The task is to find, among 11 crystals of space group P3m1 that contain tellurium, a crystal whose Grüneisen parameter is 0.643, within 0.010. Each candidate is calculated in turn with PBEsol as implemented in VASP.

Earlier calculations provide the Debye temperature for every candidate. These values are collected below.

| candidate | elastic Debye temperature (K) |
|---|---|
| Zn2TeS | 266.0 |
| HgCdTe2 | 143.9 |
| MgZnTe2 | 194.2 |
| ZnHg2Te3 | 156.3 |
| MgCd2TeS2 | 207.5 |
| MgHg2Te3 | 143.0 |
| MgCdTe2 | 165.6 |
| MgZn2TeSe2 | 231.8 |
| MgCd2Te3 | 165.8 |
| MgZn2Te3 | 205.4 |
| CdHgTeSe | 148.9 |

The choice of the next candidate follows a tendency seen in earlier results for crystals of space group P3m1 that contain tellurium, where a higher Debye temperature mostly goes with a larger Grüneisen parameter.

Starting with Zn2TeS, we obtain a Grüneisen parameter of 0.869. This is too high, so a crystal with a lower Debye temperature comes next: MgZn2Te3, whose Debye temperature is 205.4 K. It gives 0.650. The search thus ends with this crystal, which meets the target within the tolerance.